**Finding the pressure that gives Ge2TeSe (P4/mmm) its target mean nearest-neighbour distance**

This memo tracks a search: for Ge2TeSe (P4/mmm), what pressure brings the mean nearest-neighbour distance to 2.887 Å within 0.002 Å? Each run uses r2SCAN in VASP. The choice is restricted to the settings we can actually run, which are 0, 0.5, 1, 1.5 and 2 GPa.

We start at 0 GPa and get 2.903 Å. So far the result is too high. We know that pressure usually brings the atoms closer together, so that points to 0.5 GPa as the next setting. It gives 2.895 Å. The straight line through the two most recent runs hits the target around 1.00 GPa. At 1 GPa, the nearest available setting, we get 2.887 Å. Good enough: it is inside the tolerance band around 2.887 Å, so no further runs are needed.